Here's the question. We have 11 crystals that contain magnesium. Which one has a cohesive energy of 3.01 eV/atom, within 0.04 eV/atom? We calculate the cohesive energy with Hartree-Fock in VASP, one candidate at a time. Before these runs, the structures had already been relaxed, using HSE06.

First, the mean atomic mass. We already have it for all of them:

| candidate | mean atomic mass (u) |
|---|---|
| MgSe (rock salt) | 51.64 |
| MgCdS2 (P-4m2) | 50.21 |
| MgGeO3 (R-3) | 28.99 |
| MgS (zinc blende) | 28.18 |
| SrMgO2 (P4/mmm) | 35.98 |
| MgS (wurtzite) | 28.18 |
| MgTe (wurtzite) | 75.95 |
| MgGeS3 (R-3) | 38.62 |
| MgZnS2 (P3m1) | 38.45 |
| MgCdSe2 (P-4m2) | 73.66 |
| MgGeN2 (R-3m) | 31.24 |

Earlier results on crystals that contain magnesium tell us something. Mean atomic masses and cohesive energies mostly move in opposite directions there. A higher mean atomic mass points to a lower cohesive energy. That guides the search.

Let's begin with MgSe. We get 2.38 eV/atom. That's below the target. We go for a lower mean atomic mass: MgGeO3, with 28.99 u. Result: 3.21 eV/atom. Draw a straight line through the last two results. Target at a mean atomic mass of about 34.45 u. So we take SrMgO2, whose mean atomic mass is 35.98 u. That gives 3.00 eV/atom. That matches 3.01 eV/atom. This is the one. It took three runs.